**Search among crystals of space group I-4 for a given maximum zone-centre phonon frequency without LO shift**

The question is which of 8 crystals of space group I-4 has a maximum zone-centre phonon frequency without LO shift of 740 cm⁻¹, within 20 cm⁻¹. The maximum zone-centre phonon frequency without LO shift is calculated for one candidate at a time with MACE-MPA-0 in MACE.

For each candidate, the bulk modulus is already known from earlier calculations:

| candidate | bulk modulus (GPa) |
|---|---|
| Sc2AlGaN4 | 138.1 |
| AlIn4SbP4 | 67.6 |
| MgAg2SiSe4 | 47.0 |
| ScAl2InN4 | 155.5 |
| Al4Sb2AsP | 66.0 |
| TiAlAgTe4 | 15.9 |
| Si4SnC5 | 189.2 |
| Mg4BeSe5 | 52.5 |

Among crystals of space group I-4, a higher bulk modulus has mostly gone with a higher maximum zone-centre phonon frequency without LO shift in earlier results. The choice of candidates follows this trend.

A first calculation, for AlIn4SbP4, yields a maximum zone-centre phonon frequency without LO shift of 380 cm⁻¹. This is too low, so a crystal with a higher bulk modulus is next: Si4SnC5, with 189.2 GPa. It gives 776 cm⁻¹. The value lies above the target, so the search turns to a lower bulk modulus and takes ScAl2InN4, at 155.5 GPa. This gives 659 cm⁻¹. No remaining candidate has a bulk modulus between 155.5 GPa and 189.2 GPa, which is where the results so far and the guiding rule put the wanted crystal. The search therefore ends without finding it. The nearest value was 776 cm⁻¹, obtained for Si4SnC5.